Which of 13 crystals that contain sulfur has a longitudinal speed of sound of 3.957 km/s, within 0.100 km/s? To find out, the longitudinal speed of sound is calculated with PBEsol in Quantum ESPRESSO, one candidate at a time.

We already have the mean atomic mass of each crystal, as listed here.

```
candidate,structure,mean atomic mass (u)
Zn2Cd2SeS3,P3m1,66.34
ZrHfS4,I-4m2,66.33
HfCu2HgS4,I-42m,79.30
Al2CS,I-42d,24.51
Zn3HgSeS3,P3m1,71.49
Hg2SeS,P3m1,128.05
Na6SO5,P3,20.83
RbLaS2,R-3m,72.12
Y3PbS4,Pm-3m,75.27
Hg2SeS,P-4m2,128.05
Cs4SeS4,P-43m,82.09
Sr4SO3,Pm-3m,53.82
K4SeS,P4/mmm,44.57
```

A pattern from earlier results for crystals that contain sulfur helps here: those whose mean atomic mass is higher mostly have a longitudinal speed of sound that is lower. For Hg2SeS (P-4m2), the first candidate, the result is 3.087 km/s. That is too low, so the next candidate should have a lower mean atomic mass: Cs4SeS4, at 82.09 u. It gives 2.493 km/s. Here the rule of thumb fails: Cs4SeS4 takes the result away from the target. Clearly the mean atomic mass is not the whole story, and the search goes on. Since the result is too low, the search turns to Sr4SO3, whose mean atomic mass is lower at 53.82 u. Its result is 5.559 km/s. The last two results, taken along a straight line, suggest a mean atomic mass of about 68.59 u. Among the remaining candidates, Zn2Cd2SeS3 with 66.34 u lies closest. Its result is 4.427 km/s. A straight line through the last two results puts the target at a mean atomic mass of about 71.54 u. Of the crystals left, Zn3HgSeS3 comes nearest, at 71.49 u, and gives 4.323 km/s. The result lies above the target. We move to a crystal with a higher mean atomic mass, HfCu2HgS4 (79.30 u), and get 3.946 km/s. This crystal meets the target, and the search stops here.